**Searching crystals of four elements for a chosen Debye temperature**

To find which of 11 crystals of four elements reached a Debye temperature of 593 K, within 10 K, candidates were calculated singly with PET-OMAD-S in UPET 0.3.1.

Previous calculations supplied the starting point, namely the volume per atom of each candidate, listed here.

```
candidate,volume per atom (Å³)
HfNb3CN3 (Pm-3m),10.823
HfNb2MoAs4 (Pmm2),17.239
ScAl2InN4 (Cm),12.594
Zn2CdTeSe2 (P3m1),26.103
TiTaVC2 (R3m),11.358
ZnCdHgSe3 (Imm2),26.290
YSc2In2N5 (R3m),12.319
Al3Ga3InSb7 (Cm),29.592
TiAlIrRu (F-43m),13.743
SrMo2PbO8 (I-4),14.545
GaBSbAs (Immm),18.051
```

For crystals of four elements, earlier results suggested that a larger volume per atom usually meant a lower Debye temperature, so the search followed that lead.

The calculation for YSc2In2N5, the first candidate, gave 568 K.

The value was too low, pointing to a smaller volume per atom. The next candidate, TiTaVC2 with 11.358 Å³, gave 534 K.

The result for TiTaVC2 moved away from the target, against the rule of thumb, so the volume per atom was not all that counted. The search went on. Since the value was below the target, HfNb3CN3 was tried next, with a smaller volume per atom of 10.823 Å³. The result was 600 K.

That was close enough to 593 K, so this crystal was the one the search had been looking for. It took three runs.